For 12 crystals of space group P-4, the formation energy is computed candidate by candidate with PBEsol in VASP 6.6.1 until one reaches -2.6438 eV/atom within 0.1000 eV/atom. Previously calculated mean nearest-neighbour distances for all candidates are as follows.

| candidate | mean nearest-neighbour distance (Å) |
|---|---|
| Na6AsPS8 | 2.39 |
| TaNb2AsO10 | 1.78 |
| MgGeSbAs | 2.56 |
| TaNb2VO10 | 1.78 |
| SrCa3Ti2Pb2O12 | 2.07 |
| Si3GeO8 | 1.64 |
| ZnSnAsP | 2.43 |
| ZnCu2SnSe2S2 | 2.34 |
| Ta3VS10 | 2.21 |
| Al2Ga2SbAsP2 | 2.41 |
| Sc2CuAgCl8 | 2.33 |
| InCuSeS | 2.37 |

Previous results for crystals of space group P-4 establish a tendency for the formation energy to be higher where the mean nearest-neighbour distance is larger. The search makes use of this. Initial candidate: InCuSeS, with -0.4570 eV/atom. The next candidate, TaNb2AsO10, has a smaller mean nearest-neighbour distance of 1.78 Å, chosen because the last result was too high. Its result is -2.3531 eV/atom. From a linear fit to the last two results, the target corresponds to a mean nearest-neighbour distance near 1.69 Å. Si3GeO8, at 1.64 Å, is calculated next: -2.5788 eV/atom. This is the crystal that was sought, and the search ends.